The question here is at which pressure the mean nearest-neighbour distance of LiCl (rock salt) reaches 2.486 Å, within 0.009 Å. I answer it with calculations using r2SCAN in VASP 6.6.1. The setup allows runs at 0, 3, 6 and 12 GPa, with no settings in between or beyond these.

First run: at 0 GPa, the value is 2.546 Å.

The value so far is too high. Since pressure usually brings the atoms closer together, the next run moves to 3 GPa, which gives 2.487 Å. The target of 2.486 Å is now met within the tolerance, so the search ends after two runs.